# Screening crystals of space group Pmn2_1 by their density

The task is to find, among 10 crystals of space group Pmn2_1, a crystal whose density is 12.9 g/cm³, allowing a deviation of 0.3 g/cm³. We calculate the candidates one after another with PBEsol in VASP 6.6.1.

For every candidate the mean atomic mass is already known, as listed in the following table.

\begin{tabular}{lr}
\hline
candidate & mean atomic mass (u) \\
\hline
MgHf2CdO6 & 59 \\
Pt2SiSn & 134 \\
Al2SeS & 41 \\
MgCdSn2O6 & 47 \\
ZrNiGe2 & 74 \\
NiSnSb & 100 \\
GaAgSe2 & 84 \\
Cu2HgSiTe4 & 108 \\
Pt4Si3Ge & 117 \\
TiNiGe2 & 63 \\
\hline
\end{tabular}

Among crystals of space group Pmn2_1, a higher mean atomic mass has mostly gone together with a higher density in earlier results. This helps us decide which candidate to try next.

To begin with, we calculate Cu2HgSiTe4 and find a density of 6.6 g/cm³. This is too low, so we next choose a crystal with a higher mean atomic mass: Pt2SiSn, whose mean atomic mass is 134 u. It gives 13.1 g/cm³. With this result we have found the crystal we were looking for, and no further candidates need to be examined.